# The mean nearest-neighbour distance of In (I4/mmm) as a function of biaxial strain in the (001) plane, with a search for a target value

Using PBE in CP2K 2026.2, I searched for the biaxial strain in the (001) plane that gives In (I4/mmm) a mean nearest-neighbour distance of 3.367 Å, within 0.002 Å. I could only run the calculations at -1.5, 0, +1.5 and +3 %.

Starting at −1.5 %, I get 3.399 Å.

At the extreme setting used first, the computed value is too high. The remaining settings lie on a single side, and 0 % is taken next. It gives 3.375 Å.

The last step helped but not enough, so I go on to +3 %, which gives 3.362 Å.

A linear estimate from the last two runs puts the target near +1.8 %, so I run at +1.5 %, the closest available setting. It gives 3.370 Å.

I could not find a setting within the tolerance. +1.5 % and +3 % are adjacent settings whose results bracket 3.367 Å, yet both miss it. +1.5 % comes closest, at 3.370 Å. Interpolating linearly between them puts the target at about +2.1 %.

Here is the complete set of runs, in the sequence in which I performed them.

| strain (%) | mean nearest-neighbour distance (Å) |
|---|---|
| −1.5 | 3.399 |
| 0 | 3.375 |
| 3 | 3.362 |
| 1.5 | 3.370 |